## Locating a required Debye temperature among crystals with the rock-salt structure that contain carbon

From a set of 10 crystals with the rock-salt structure that contain carbon, a crystal with a Debye temperature of 639.1 K, within 20.0 K, is to be found. For this, PET-OMAD-S calculations in UPET 0.3.1 are carried out on one candidate after another. The following table lists the candidates with their previously known mean atomic mass.

```
candidate  mean atomic mass (u)
SiC                       20.05
GeC                       42.32
NbC                       52.46
VC                        31.48
HfC                       95.25
TaC                       96.48
InC                       63.42
TiC                       29.94
SnC                       65.36
ZrC                       51.62
```

For crystals with the rock-salt structure that contain carbon, the Debye temperature is mostly lower where the mean atomic mass is higher, according to earlier results. This relation informs the selection.

The first calculation concerns GeC. Its Debye temperature comes out at 687.3 K.

Since the value exceeds the target, the next candidate should have a higher mean atomic mass. The calculation for ZrC, whose mean atomic mass is 51.62 u, gives 647.5 K.

With this result inside the tolerance, the search identifies this crystal as the one sought.